Finding the thickness of a film with (100) faces that gives RbLiSe (P4/nmm) a desired band gap

The question here is at which thickness of a film with (100) faces the band gap of RbLiSe (P4/nmm) reaches 2.07 eV, within 0.02 eV. Calculations with PBEsol in VASP are used to answer it. Calculations are available only at the following settings: 6.8, 11.4, 16 and 20.5 Å.

The search opens with a run at 20.5 Å, which gives 2.16 eV.

Starting at the limit of the range, the first run gave too high a value. The remaining settings all lie on one side of it. Of these, 11.4 Å comes next. Its run gives 2.06 eV.

Since this agrees with 2.07 eV within the tolerance, the search is complete after two runs.